Among 10 crystals of three elements, we want one whose maximum zone-centre phonon frequency without LO shift is 164.45 cm⁻¹, within 20.00 cm⁻¹. The maximum zone-centre phonon frequency without LO shift is calculated for each candidate in turn, with optB88-vdW in CP2K 2026.2. From earlier calculations, the candidates have the following values of mean nearest-neighbour distance:

```
candidate  structure  mean nearest-neighbour distance (Å)
CdSnS2        P4/mmm                               2.8597
InAuTe2        I-42d                               2.8103
TiAlPt2       P4/mmm                               2.6865
HfPtS4          P2/m                               2.4697
Hf2CN4         P-3m1                               1.7203
GaBSb2         P-4m2                               2.4530
LiAgCl2          R3m                               2.4193
SrRuN2        P4/nmm                               2.1097
Si2Ge3Sn        Imm2                               2.4640
KNbO3            R3m                               2.0919
```

The choice is guided by earlier results for crystals of three elements, where a larger mean nearest-neighbour distance usually came with a lower maximum zone-centre phonon frequency without LO shift.

Our first run is on HfPtS4, which gives 340.95 cm⁻¹. Above target, so on to TiAlPt2, where the mean nearest-neighbour distance is larger (2.6865 Å). It gives 319.66 cm⁻¹. That is too high, so we move to a crystal with a larger mean nearest-neighbour distance: InAuTe2, at 2.8103 Å. It gives 157.91 cm⁻¹. The search is done, since this crystal is the match. Total: three runs.